Runs with r2SCAN in the unnamed plane-wave code are used to find the biaxial strain in the (11-20) plane at which InTlP2 (R3m) has a density of 6.01 g/cm³, to within 0.02 g/cm³. Calculations are available only at the following settings: -2, -1, 0, +1 and +2 %.

The first setting tried is 0 %, and the value there is 5.94 g/cm³. Because stretching a crystal usually lowers its density, a value that is too low points the search towards -2 %, where the result is 6.09 g/cm³. The last two runs, joined by a straight line, point to about -0.9 %. The nearest setting that can be used is -1 %, giving 6.01 g/cm³. This is within the tolerance, and the search ends after three runs.